**Tuning the mean nearest-neighbour distance of Cu2HgSiSe4 (I-4) by biaxial strain in the (001) plane**

The aim was to find the biaxial strain in the (001) plane at which the mean nearest-neighbour distance of Cu2HgSiSe4 (I-4) reached 2.4101 Å, within 0.0006 Å. This was done with PBE calculations in Quantum ESPRESSO 7.5. Runs were possible at -2.4, -1.6, -0.8 and 0 % and at no intermediate or further settings.

A first run was made at -1.6 % and gave 2.4064 Å.

At this stage the result was too low. It is known that stretching a crystal usually moves its atoms apart, so the search moved to -0.8 %. There the value was 2.4105 Å. The result lay within the tolerance of the target, so the search for 2.4101 Å was complete after two runs.